The task is to find the biaxial strain in the (001) plane at which InTe (rock salt) has a volume per atom of 28.273 Å³, within 0.080 Å³. The runs use PBEsol in VASP 6.6.1. The set of possible settings is fixed. It consists of -3.6, -2.4, -1.2 and 0 %.

A first calculation at -3.6 % yields 28.028 Å³. Because stretching a crystal usually gives it more volume and the current value is too low, the next setting to try is -1.2 %. This yields 28.765 Å³. Draw a straight line through the last two results. It meets the target at roughly -2.8 %. Next run: -2.4 %, giving 28.413 Å³. No setting meets the tolerance. -3.6 % and -2.4 % are neighbouring settings. The target 28.273 Å³ lies between their results, but neither result is close enough. The closer one is -2.4 %, with 28.413 Å³. A straight line between the two results reaches the target at about -2.8 %.